We used VASP 6.6.1 with r2SCAN+rVV10 to work out which biaxial strain in the (0001) plane gave SiC (P-6m2) a volume per atom of 14.61 Å³, allowing 0.05 Å³ either way. Only the settings 0, +1.2, +2.4 and +3.6 % are admissible for the calculations.

At +3.6 %, the starting point, the calculation gave 14.93 Å³. At this point the value was too high. We knew that stretching a crystal usually gives it more volume, so we moved to +1.2 %, which gave 14.32 Å³. The linear estimate from the last two runs put the target at about +2.3 %, so we went to +2.4 %, the nearest available setting. That gave 14.63 Å³. That was within the tolerance, so we stopped there.